Finding a target band gap among crystals that contain germanium

The task is to find, among 9 crystals that contain germanium, one with a band gap of 2.55 eV, to within 0.10 eV. Each candidate is calculated separately with HSE06@PBE in GPAW 26.7.0. The crystal structures were relaxed beforehand with r2SCAN, a different method from the one used for the values here.

Before the search begins, the mean atomic mass is already available for every candidate, as shown below.

```
candidate     structure  mean atomic mass (u)
MgGeO3              R32                  29.0
Cs4GeSnI7Cl5         P1                  99.4
Zn2Ge2AsP3           C2                  55.5
Si3Ge2O10          Imm2                  26.0
ZrHfGe2O6          Pmm2                  51.1
SrGaGeH            P3m1                  57.7
Ge3PbO8            C2/m                  46.1
Si2GeSn3N8           Pm                  42.6
GeC                P3m1                  42.3
```

For crystals that contain germanium, previous results suggest a simple guide: where the mean atomic mass is higher, the band gap is mostly smaller. The candidates are picked with this in mind.

For GeC, the first candidate, the calculated band gap is 2.67 eV. That is too high, so the next candidate has a higher mean atomic mass: Si2GeSn3N8, with 42.6 u. It gives 2.54 eV. With this result the search is complete, and this is the crystal that was looked for.